Target: density of 8.478 g/cm³, within 0.300 g/cm³, among 13 crystals that contain cobalt. Method MACE-MPA-0, program MACE 0.3.16, one candidate per run.

For every candidate the mean atomic mass is known beforehand. It is given below.

```
candidate    structure  mean atomic mass (u)
FeCo3Cu3W        P-4m2                    76
Co2PdPtSi4          Pm                    66
CoWMo2            C2/m                   109
TaAlCo2         P4/mmm                    81
Co2Ni3Cu            Cm                    60
ScCoSi            Pnma                    44
TiAlCo2        Heusler                    48
CoNi3       Cu3Au type                    59
CoIr3             Pmmm                   159
MnFe4CoNi2      P4/mmm                    57
TiAl2Co         P4/mmm                    40
Co2NiRuSi8         R3m                    42
Co2C              Pnnm                    43
```

Previous results show that, for crystals that contain cobalt, the mean atomic masses and densities mostly rise together: a higher mean atomic mass goes with a higher density. The choice was made accordingly. TiAl2Co is calculated first: 4.770 g/cm³. Too low. Next is FeCo3Cu3W, whose mean atomic mass is higher (76 u). Result: 10.659 g/cm³. This is too high, so a crystal with a lower mean atomic mass is taken next: CoNi3, with 59 u. It gives 8.906 g/cm³. From a straight line through the latest two points, a mean atomic mass of about 55 u is expected. MnFe4CoNi2 (57 u) is calculated next: 8.194 g/cm³. This crystal is the one sought, and the search ends here.